# Finding the biaxial strain in the (001) plane at which ZrNbCrN3 (I4mm) reaches a chosen strain normal to the plane

The question is at which biaxial strain in the (001) plane the strain normal to the plane of ZrNbCrN3 (I4mm) reaches 0.325 %, to within 0.080 %. We answer it by calculation with PET-OMat-S in UPET. We should keep in mind that runs can only be made at the following settings: -1, -0.5, +0.5 and +1 %.

We begin at +0.5 % and obtain −0.428 %. The value so far is too low. Since a crystal that is stretched in a plane usually gets thinner across it, the next setting should lie on the side this indicates, and so we take −1 %, which gives 0.750 %.

A linear estimate from the last two runs puts the target at roughly −0.46 %. The nearest setting is −0.5 %, which gives 0.333 %. That meets the tolerance, and we can stop after three runs.